Using r2SCAN in VASP, I calculate the density of states near the Fermi level of one candidate at a time until one of 9 crystals of space group Pmmm that contain sulfur reaches 0.15 states/eV per atom, within 0.01 states/eV per atom.

I do not need to calculate the mean atomic mass. It is known for all candidates and listed here.

| candidate | mean atomic mass (u) |
|---|---|
| Ge3SnS4 | 58 |
| Cd2Ge2TeS3 | 74 |
| Hg4TeSeS2 | 134 |
| CdHg2SnS4 | 95 |
| Zn2Cd2TeS3 | 72 |
| Ba2AuSbS4 | 90 |
| Mg2Cd2TeS3 | 62 |
| Cd4TeSeS2 | 90 |
| Cd2Sn2TeS3 | 86 |

I choose the next candidate using a trend from earlier results: in crystals of space group Pmmm that contain sulfur, a higher mean atomic mass mostly comes with a higher density of states near the Fermi level.

For CdHg2SnS4, the first crystal I calculate, the result is 0.17 states/eV per atom. The result lies above the target. Next I take Ba2AuSbS4, with a lower mean atomic mass of 90 u, and obtain 0.21 states/eV per atom. The result for Ba2AuSbS4 moved away from the target, against the rule of thumb, so the mean atomic mass is not all that counts. I carry on with the search. To bring the value down, I go to a crystal with a lower mean atomic mass: Cd2Ge2TeS3 (74 u). It gives 0.10 states/eV per atom. The linear estimate from the last two results is a mean atomic mass of about 81 u. Among the remaining crystals, Cd2Sn2TeS3 with 86 u is nearest, and its result is 0.15 states/eV per atom. With this crystal I have found the one with 0.15 states/eV per atom, after four runs in all.